**Band gap among crystals of two elements**

Here the candidates are 12 crystals of two elements, and the target is a band gap of 2.06 eV within 0.30 eV. We compute it with HSE06 in VASP 6.6.1 for one crystal at a time. Keep in mind that the geometries come from a PBEsol relaxation carried out beforehand. The table lists the mean atomic mass of the candidates, which is known in advance.

| candidate | mean atomic mass (u) |
|---|---|
| MgTe (wurtzite) | 76.0 |
| Al2O3 (Cmcm) | 20.4 |
| WO3 (P4/ncc) | 58.0 |
| SiGe5 (P2/m) | 65.2 |
| CdF2 (fluorite) | 50.1 |
| AlAs (wurtzite) | 51.0 |
| TaAs (NiAs type) | 127.9 |
| CaF2 (fluorite) | 26.0 |
| NbP (NiAs type) | 61.9 |
| HgTe (P6_3/mmc) | 164.1 |
| Si5Ge (P3m1) | 35.5 |
| YbTe (rock salt) | 150.3 |

For crystals of two elements, earlier results suggest a simple rule: a higher mean atomic mass usually means a smaller band gap. We let this rule steer the search.

Starting with AlAs, we find a band gap of 2.45 eV.

The value exceeds the target, so WO3, with a higher mean atomic mass of 58.0 u, comes next and gives 2.10 eV.

This is the crystal that meets the target of 2.06 eV, so the search is complete.